Among 8 sheets that contain sulfur, we look for an effective electron mass of 0.671 mₑ within 0.020 mₑ. Candidates are run one after another, with PBE in CP2K 2026.2. The relaxed structures come from PBE+D3(BJ). For each candidate, the band gap is known from earlier calculations:

```
candidate           form  band gap (eV)
HfPt2S6         2 layers          1.002
ZrHf3Se7S       2 layers          0.439
Hf2SnSe3S3      2 layers          0.387
WMoS4       single layer          1.799
W2SeS3      single layer          1.858
ZrHf3Se4S4      2 layers          0.567
PtSnSe2S2       3 layers          0.586
Ta2BiPS4O4      2 layers          1.918
```

Among sheets that contain sulfur, band gap and effective electron mass mostly rise together: a larger band gap tends to mean a larger effective electron mass. This guides our choice. First candidate: W2SeS3, with 0.389 mₑ. Since the result is too low, the next candidate has a larger band gap: Ta2BiPS4O4, at 1.918 eV, giving 0.660 mₑ. This crystal is the one we were looking for.